# Screening crystals of space group I4/mmm that contain hydrogen by electronic permittivity

This search goes through 9 crystals of space group I4/mmm that contain hydrogen one at a time, calculating the electronic permittivity with PBEsol in VASP 6.6.1, until one reaches 3.59 within 0.08.

Previous calculations provide the band gap for every candidate, listed below.

```
candidate  band gap (eV)
K2ZnH4               1.2
K2MgH2F2             4.5
Na2PdH4              2.1
Li2PdH4              1.1
K2CdH4               1.0
K2CaH4               3.2
Mg3H2Cl4             3.7
K2PtH4               2.6
K2MgH4               3.3
```

The choice is guided by earlier results for crystals of space group I4/mmm that contain hydrogen: in these, a larger band gap usually comes with a lower electronic permittivity. Starting with K2CaH4, we obtain 3.03. Below the target, hence a smaller band gap: K2PtH4, with 2.6 eV, gives 2.96. The rule of thumb fails for K2PtH4, whose result moved away from the target. Clearly the band gap is not the whole story, and the search continues. Since the value falls short, we chose Na2PdH4, with a smaller band gap of 2.1 eV, and obtained 3.65. This meets the target of 3.59, so it is the crystal in question.